## Searching crystals that contain tungsten for a given formation energy

The task is to pick, from 14 crystals that contain tungsten, a crystal whose formation energy is -2.407 eV/atom, within 0.090 eV/atom. The formation energy is computed with PBE in the unnamed plane-wave code, one candidate after another. The table below lists the mean nearest-neighbour distance of each candidate, as known from earlier calculations.

| candidate | mean nearest-neighbour distance (Å) |
|---|---|
| CsLiWO4 (F-43m) | 2.059 |
| TiWO4 (I-4m2) | 1.967 |
| Pt3W (I4/mmm) | 2.771 |
| WGe (P2_13) | 2.509 |
| W3MoO12 (Im-3m) | 1.911 |
| IrWO4 (P2_1/c) | 1.972 |
| IrWO5 (Amm2) | 1.901 |
| W2MoS9 (Cmmm) | 2.342 |
| NaW2S4 (P2/m) | 2.507 |
| TiWO4 (P-42_1m) | 1.975 |
| Zr2WMoSi4Ge4 (Pmc2_1) | 2.744 |
| WMo (Cmme) | 2.743 |
| TaWMoN3 (R3) | 2.198 |
| W3Si4Ge2 (C2/m) | 2.625 |

Among crystals that contain tungsten, the earlier results show a trend: a larger mean nearest-neighbour distance mostly comes with a higher formation energy. This tells us where to look.

Starting with Zr2WMoSi4Ge4, the calculated formation energy is -0.243 eV/atom.

Too high, so the next choice is TiWO4 (P-42_1m), whose mean nearest-neighbour distance is smaller at 1.975 Å. The result is -2.404 eV/atom.

So this is the one, and the search ends after two runs.